A wanted substitution energy among point defects in crystals that contain silicon

Among 12 point defects in crystals that contain silicon, the one with a substitution energy of -0.94 eV, within 0.20 eV, is sought. The substitution energy is calculated for one candidate at a time, with PBEsol in Quantum ESPRESSO.

Earlier work provides change in volume per atom for each candidate, as listed in the following table.

| candidate | crystal structure | defect | change in volume (%) |
|---|---|---|---|
| Si5Ge | P2/m | Al-doped, cell of 24 atoms | 0.46 |
| NbWSiC | Pmm2 | Ga-doped, cell of 32 atoms | 0.53 |
| CaSi | Cmcm | Sc-doped, cell of 32 atoms | -1.77 |
| CoSi2 | fluorite | Au-doped, cell of 24 atoms | 4.08 |
| SiGe5N8 | Pm | Sb-doped, cell of 28 atoms | 2.44 |
| NbSi2C3 | P3m1 | B-doped, cell of 24 atoms | 1.28 |
| Cu2HgSiTe4 | I-42m | B-doped, cell of 32 atoms | -2.37 |
| Si3SnO8 | Pmmm | Al-doped, cell of 36 atoms | 1.15 |
| Si3C | P-4m2 | Co-doped, cell of 32 atoms | -3.72 |
| ZrSi3O8 | C2 | N-doped, cell of 24 atoms | 1.97 |
| SiGe3 | P6_3mc | P-doped, cell of 32 atoms | -0.47 |
| Si3Ge2Sn2C3 | P3m1 | N-doped, cell of 30 atoms | 0.15 |

Earlier results are available for point defects in crystals that contain silicon. They show that those with a larger change in volume per atom mostly have a higher substitution energy, and the candidates are chosen accordingly.

1. The first choice is P-doped SiGe3, with a result of 0.36 eV.
2. The value is too high. The next candidate, Sc-doped CaSi, has a smaller change in volume per atom (-1.77 %). For it, -0.03 eV is obtained.
3. The result is too high. A smaller change in volume per atom is therefore sought. B-doped Cu2HgSiTe4 is chosen (-2.37 %), and it gives 1.03 eV.
4. Against the rule of thumb, B-doped Cu2HgSiTe4 led away from the target. Clearly, the change in volume per atom does not decide everything. Further candidates are tried. As the value is too high, the next candidate should have a smaller change in volume per atom. For Co-doped Si3C, with -3.72 %, the calculation gives -0.95 eV.

With this crystal, the search is complete after four runs.